# Share of S replaced by Se as a control on the lattice parameter a of K2S (antifluorite)

Using PBEsol in Quantum ESPRESSO, we look for the share of S replaced by Se that brings the lattice parameter a of K2S (antifluorite) to 7.348 Å, within 0.010 Å. Runs are available at 0, 25, 50, 75 and 100 % and at no other setting, so the answer must be one of these.

Our first setting is 75 %. It gives 7.516 Å. The result is above the target. To find the direction, we run at 50 % as well, and obtain 7.447 Å.

The last two runs, joined by a straight line, put the target at about 14 %. We take 25 % as the nearest setting and find 7.379 Å. That brings us closer without reaching the target. We go further, to 0 %, which gives 7.310 Å. The search ends without a match. Between the neighbouring settings 0 % and 25 % the result crosses 7.348 Å, yet both miss the tolerance. 25 % gives the nearest value, 7.379 Å, and the crossing lies at about 14 % by linear interpolation.